Pressure as a control parameter for the lattice parameter a of Al (fcc)

The aim was to identify the pressure at which Al (fcc) has a lattice parameter a of 3.90 Å, within 0.01 Å. To this end, r2SCAN calculations were carried out with GPAW 26.7.0. The search is limited to the values 0, 4, 8, 12 and 16 GPa, at which calculations can be performed.

The search was started at 4 GPa, where 3.94 Å was found. The value obtained so far was too high. Since pressure usually shortens the lattice parameters, the search moved to 8 GPa, which gave 3.90 Å. The target of 3.90 Å is thus met within the tolerance, and the search was concluded after two runs.